Aim: among 15 crystals of three elements, find one with a volume per atom of 23.646 Å³, within 0.300 Å³. Candidates are calculated one by one with OFR2 in VASP 6.6.1. Below are the candidates and their already known mean atomic mass.

```
candidate,structure,mean atomic mass (u)
Nb4CN3,Fmm2,53
HfMoSi,Ima2,101
LiCo2Ge,Heusler,49
KNbO3,P4mm,36
BaW2O6,C2/m,67
NaNbO3,P4mm,33
AuPdSn4,P4/mmm,130
VCrNi8,P4/m,57
Si2GeC,P-4m2,35
Bi2SO2,I4/mmm,96
MgCd2O3,P3m1,50
MgMoN2,P6_3/mmc,37
ZnCd5O6,R32,60
AlCo2Ge2,P-3m1,58
Sc2C3N6,C2/m,19
```

Earlier results suggest a rule for crystals of three elements. Those with a higher mean atomic mass mostly show a larger volume per atom, and the next candidate is picked accordingly. For ZnCd5O6, the first candidate, the volume per atom is 14.695 Å³. Below the target, so the search moves to a higher mean atomic mass. HfMoSi, with 101 u, gives 16.064 Å³. The result falls short. Choosing a higher mean atomic mass leads to AuPdSn4 (130 u), which gives 23.476 Å³. That result meets the target of 23.646 Å³, and the search stops after three runs.